**A crystal with the wanted minimum direct gap among films with (100) faces**

We search 10 films with (100) faces for one with a minimum direct gap of 0.7 eV, give or take 0.1 eV, running r2SCAN in VASP for one candidate at a time.

Earlier calculations supply the mean nearest-neighbour distance of the candidates. They appear in the following table.

| candidate | crystal structure | film | mean nearest-neighbour distance (Å) |
|---|---|---|---|
| Ga2AsN(100) | Pmn2_1 | 5.4 Å | 2.042 |
| TiO2(100) | rutile | 4.6 Å | 1.822 |
| Al2PN(100) | P-4m2 | 16.0 Å | 2.049 |
| ZrHfS4(100) | I-4m2 | 5.1 Å | 2.415 |
| CdHg4Te5(100) | I-4m2 | 6.9 Å | 2.799 |
| NaCuSe(100) | P4/nmm | 8.1 Å | 2.542 |
| Zn2CdSeS2(100) | I-4m2 | 5.9 Å | 2.358 |
| Cs2PdI6(100) | I4/mmm | 13.8 Å | 2.978 |
| BiPO4(100) | Cmcm | 10.5 Å | 1.673 |
| Ga2Te5(100) | I4/m | 7.9 Å | 2.647 |

Earlier results for films with (100) faces show that those with a larger mean nearest-neighbour distance mostly have a smaller minimum direct gap. This guides the choice of candidates. CdHg4Te5(100) goes first, with a minimum direct gap of 1.0 eV. Above target, so a larger mean nearest-neighbour distance is next: Cs2PdI6(100) (2.978 Å) gives 0.7 eV. The result meets the target of 0.7 eV, so this crystal is the answer.